# Tuning the density of HgTe (zinc blende) by share of Te replaced by Se

At what share of Te replaced by Se would the density of HgTe (zinc blende) reach 7.490 g/cm³, within 0.008 g/cm³? Calculations with PBE in the unnamed code were used to find out. Only a fixed set of settings was available for the simulations: 0, 25, 50, 75 and 100 %.

The search began at 0 %, which gave 7.407 g/cm³. Since the first run, at one end of the settings, had landed too low, the remaining candidates all lay on one side of it. The calculation at 50 % followed and returned 7.491 g/cm³. The value was within the tolerance of the target, which ended the search after two runs.